## Matching a wanted band gap within a set of crystals of space group P-4m2

The search covered 10 crystals of space group P-4m2, and the aim was a band gap of 2.375 eV, within 0.100 eV. The band gap was obtained for each candidate in turn with revTPSS in VASP. The mean nearest-neighbour distance of each candidate was known from earlier calculations and is listed in the following table.

```
candidate  mean nearest-neighbour distance (Å)
In2PN                                     2.31
B2SbAs                                    2.14
YTaO4                                     2.11
In2SbAs                                   2.71
ZrHfO4                                    2.08
GaInAs2                                   2.52
Al2SbP                                    2.48
Ga2SbAs                                   2.53
GaInSb2                                   2.72
Al2SbAs                                   2.54
```

Among crystals of space group P-4m2, a larger mean nearest-neighbour distance had mostly gone with a smaller band gap in earlier results. The choice of candidates followed this trend.

The first crystal calculated was ZrHfO4. Its band gap came out at 4.349 eV. The result exceeded the target, and a candidate with a larger mean nearest-neighbour distance was chosen, Al2SbP at 2.48 Å. This gave 0.644 eV. A straight line through the last two results put the target at a mean nearest-neighbour distance of about 2.29 Å. Of the candidates left, In2PN came nearest, at 2.31 Å, and it gave 0.000 eV. Contrary to the rule of thumb, In2PN gave a value further from the target. The mean nearest-neighbour distance was thus not the only factor, and the search continued. Since the result was too low, the search moved to YTaO4, a crystal with a smaller mean nearest-neighbour distance of 2.11 Å. Its value was 2.379 eV. The search ended with YTaO4, whose value of 2.379 eV was close enough to 2.375 eV.